This entry finds the biaxial strain in the (001) plane at which the density of states near the Fermi level of Mn3Co3Sn2 (Amm2) reaches 1.162 states/eV per atom, within 0.002 states/eV per atom. Calculations with PBE in the unnamed plane-wave code supply each value. Runs are possible at -3, -2, -1 and 0 % only.

The first run, at 0 %, gives 1.055 states/eV per atom. The opening run takes the outermost setting and falls short of the target. No setting lies further out, so the next candidate is -2 %. It gives 1.163 states/eV per atom.

This lies within the tolerance, so the search stops here. Exactly 1.162 states/eV per atom would follow at about -1.98 %, by interpolation between the runs.